Here the goal is a formation energy of -0.14 eV/atom for GaIn3As3P (Pmm2), within 0.01 eV/atom, and the setting to vary is share of As replaced by Sb. All runs use PBEsol in VASP. The available runs are at 0, 33.3, 66.7 and 100 %, and computing at any other setting was not possible.

At 33.3 %, the first calculation comes out at -0.16 eV/atom. The result falls short, but one point can't tell which way to move. At 66.7 %, the second run gives -0.11 eV/atom. Neither 33.3 % nor 66.7 % gets within tolerance, although -0.14 eV/atom lies between their results and no setting sits between them. Best of the two is 33.3 % with -0.16 eV/atom. Linear interpolation suggests the target corresponds to about 47 %.